At which biaxial strain in the (001) plane does the in-plane stress of PrYAl4 (F-43m) reach 2.844 GPa, within 0.300 GPa? Calculations with MACE-MPA-0 in MACE 0.3.16 answer this. Calculations are available only at the following settings: -2, -1, +1 and +2 %.

Our starting point is +1 %, which gives 1.433 GPa.

The value so far is too low. Since more stretching needs more tensile stress, the next setting should lie on the side this indicates, so we try +2 %. It gives 2.814 GPa. With this, the target of 2.844 GPa is met within the tolerance, and the search is complete.